ZrO2 (fluorite): choosing the pressure to obtain a given lattice parameter a

At what pressure does the lattice parameter a of ZrO2 (fluorite) come to 5.097 Å, within a tolerance of 0.002 Å? This is settled by calculations at the PBE level in VASP. Calculations are, however, available only at 0, 1.5, 3 and 6 GPa, so the answer must be drawn from these settings alone.

A first calculation at 0 GPa produces 5.118 Å. 1.5 GPa is the setting taken next. The reasoning is straightforward: the value is at present too high, and pressure usually shortens the lattice parameters. At 1.5 GPa the calculation gives 5.108 Å. On a linear estimate, the target should be met at approximately 3.1 GPa. The closest setting on offer is 3 GPa, and there the result is 5.097 Å. The target of 5.097 Å is reached at 3 GPa, with a value of 5.097 Å, after three runs.